## Solution: choosing the biaxial strain in the (0001) plane that gives Na2TaNbO6 (R3) its wanted band gap

Using PBE in VASP, runs at several settings of biaxial strain in the (0001) plane are made until the band gap of Na2TaNbO6 (R3) lies within 0.008 eV of 4.122 eV. At settings other than -2, -1, 0, +1 and +2 %, no runs are possible.

Starting at 0 %, the result is 4.249 eV. Since the value is too high and a single run gives no direction, a second run follows at +2 %, with 4.123 eV. This is within the tolerance, so the search ends here.